The question was which of 11 crystals that contain antimony had a minimum direct gap of 1.796 eV, within 0.060 eV. We calculated the minimum direct gap one candidate at a time, with PBE+D3 in CP2K. The geometries came from an earlier relaxation with PBE+D3(BJ). Each candidate came with a known mean atomic mass, shown below.

<table>
<tr><th>candidate</th><th>structure</th><th>mean atomic mass (u)</th></tr>
<tr><td>SbSBr</td><td>Pnma</td><td>78</td></tr>
<tr><td>Bi2Sb4Te3Se6</td><td>C2/m</td><td>117</td></tr>
<tr><td>Bi3SbTe6</td><td>Cm</td><td>151</td></tr>
<tr><td>Bi2Sb2Te5S</td><td>Pm</td><td>133</td></tr>
<tr><td>Sb4Te3S3</td><td>Cm</td><td>97</td></tr>
<tr><td>Bi2Sb2Te2Se3S</td><td>Pm</td><td>119</td></tr>
<tr><td>In2Sb2Te3Se3</td><td>Cm</td><td>109</td></tr>
<tr><td>Sb2Se3</td><td>Pnma</td><td>96</td></tr>
<tr><td>Al2SbAsO8</td><td>P222</td><td>32</td></tr>
<tr><td>Sb4S4I3Br</td><td>Pm</td><td>90</td></tr>
<tr><td>Bi3SbTe3S3</td><td>Pm</td><td>123</td></tr>
</table>

The choice followed earlier results for crystals that contain antimony. In these, the minimum direct gap was mostly smaller where the mean atomic mass was higher. A first calculation on Sb2Se3 gave a minimum direct gap of 0.809 eV. Too low. The next candidate needed a lower mean atomic mass. SbSBr had 78 u and gave 1.764 eV. This was the crystal we were looking for. The search stopped.